# Finding the share of Ti replaced by Nb that gives TiC (rock salt) a set longitudinal speed of sound

We want the share of Ti replaced by Nb at which the longitudinal speed of sound of TiC (rock salt) reaches 9.816 km/s, within 0.100 km/s. PET-OMAD-S calculations in UPET answer this. We can run the calculation only at 0, 25, 50, 75 and 100 %.

At 50 % the calculation gives 8.480 km/s.

We fall short of the target. A second run at 25 % shows the direction. It gives 8.991 km/s.

The direction is right, the step too short. At 0 % the result is 9.839 km/s.

That is close enough to 9.816 km/s, and we stop here after three runs.

We interpolate between the runs. Exactly 9.816 km/s comes at about 0.7 %.

The table lists every run above in the order it was made.

```
share replaced (%)  longitudinal speed of sound (km/s)
50                                               8.480
25                                               8.991
0                                                9.839
```